BaCaTi2O6 (P4/mmm): biaxial strain in the (001) plane required for a target maximum zone-centre phonon frequency without LO shift

For BaCaTi2O6 (P4/mmm), the aim is a maximum zone-centre phonon frequency without LO shift of 781.7 cm⁻¹, within 0.8 cm⁻¹, by adjusting the biaxial strain in the (001) plane. Each run is calculated with PBEsol in the unnamed plane-wave code. Runs could be performed at 0, +0.5, +1 and +1.5 % and at no other settings.

Starting at 0 %, the result is 771.5 cm⁻¹. The first run, at the extreme end of the available settings, gives a value below the target, so only the settings on one side remain. The next is +0.5 %, which gives 776.6 cm⁻¹. A linear estimate from the last two runs puts the target near +1.00 %. The closest setting available is +1 %, which gives 781.6 cm⁻¹. The result meets the target of 781.7 cm⁻¹ within the tolerance, so the search stops here.